# Screening of crystals of space group I4mm for a chosen maximum atomic spin moment

Target: a maximum atomic spin moment of 0.42 μB, within 0.08 μB. Candidates: 9 crystals of space group I4mm. Each is calculated in turn with PBEsol in SIESTA.

Input data: the density of states near the Fermi level of each candidate, from earlier calculations.

\begin{tabular}{lr}
\hline
candidate & DOS within 0.2 eV of the Fermi level (states/eV per atom) \\
\hline
CoNiPd & 1.26 \\
Hf2Ti2CrN5 & 0.37 \\
ScInNiO4 & 0.26 \\
CsFe2SiAs & 0.85 \\
ScVHg & 0.88 \\
MnCoNi & 1.55 \\
CoNiCu & 0.86 \\
LuVHg & 0.95 \\
LuScNiO4 & 0.20 \\
\hline
\end{tabular}

Earlier results for crystals of space group I4mm show a trend. Those with a higher density of states near the Fermi level mostly have a larger maximum atomic spin moment. This guides the choice of candidates.

Run 1: MnCoNi. Result: 2.44 μB. Since the value is too high, ScInNiO4 follows. Its density of states near the Fermi level of 0.26 states/eV per atom is lower. The calculation gives 0.37 μB. The tolerance is met. This crystal is the result of the search.